## Selecting a crystal from crystals that contain chlorine by its maximum zone-centre phonon frequency without LO shift

Among 12 crystals that contain chlorine, a crystal with a maximum zone-centre phonon frequency without LO shift of 512.7 cm⁻¹ is sought, with a tolerance of 10.0 cm⁻¹. Each candidate is calculated in turn, using SevenNet-0 in SevenNet 0.13.0.

For each candidate, the bulk modulus is available from earlier calculations. The table that follows gives these values.

```
candidate	bulk modulus (GPa)
HfNbCl6 (Fm-3m)	36.09
Ca2PbCl6 (P-3m1)	37.26
Tl2Ag2AsCl (Pmn2_1)	24.17
CuAgCl2 (P3m1)	42.53
LaSmCl6 (P-6)	32.52
Cs2ClF (R-3m)	16.78
MnBiS2Cl (C2/m)	34.81
Na2Hf3Cl8 (R-3m)	39.60
Cs2Sr2BrCl5 (I4/mmm)	20.36
Sr2SiN2Cl2 (C2/m)	40.23
Sr2ClF3 (R3m)	42.17
Au2ClO3 (R-3m)	65.13
```

Earlier results for crystals that contain chlorine point to a relation between bulk modulus and maximum zone-centre phonon frequency without LO shift. A higher bulk modulus mostly comes with a higher maximum zone-centre phonon frequency without LO shift. The search is guided by this relation. Beginning with MnBiS2Cl, the calculated maximum zone-centre phonon frequency without LO shift is 274.1 cm⁻¹. Since the result is too low, Sr2ClF3 is chosen next for its higher bulk modulus of 42.17 GPa. It yields 314.9 cm⁻¹. A result that is too low calls for a higher bulk modulus. The candidate CuAgCl2 has 42.53 GPa. It yields 252.8 cm⁻¹. The result for CuAgCl2 runs against the expected trend. Thus the bulk modulus is not the only factor. Being below the target, this calls for a candidate with a higher bulk modulus. Au2ClO3, at 65.13 GPa, gives 511.8 cm⁻¹. The result meets the target of 512.7 cm⁻¹ within the tolerance. This crystal is the one sought, and the search ends after four runs.